### Adjusting the biaxial strain in the (0001) plane to reach a set volume per atom in NaNbO3 (R3m)

At which biaxial strain in the (0001) plane does the volume per atom of NaNbO3 (R3m) come to 12.87 Å³, within 0.02 Å³? This was determined from SevenNet-0 calculations performed in SevenNet. Runs are available at -1.5, -0.75, 0, +0.75 and +1.5 % and at no other settings.

The first calculation, at 0 %, gave 13.08 Å³. It is known that stretching a crystal usually gives it more volume. With the current value too high, the search moved to -1.5 %, where the result was 12.86 Å³.

The result is within the tolerance, and no further runs were needed. In total the search took two runs. Interpolating between the runs, exactly 12.87 Å³ would be reached at about -1.432 %.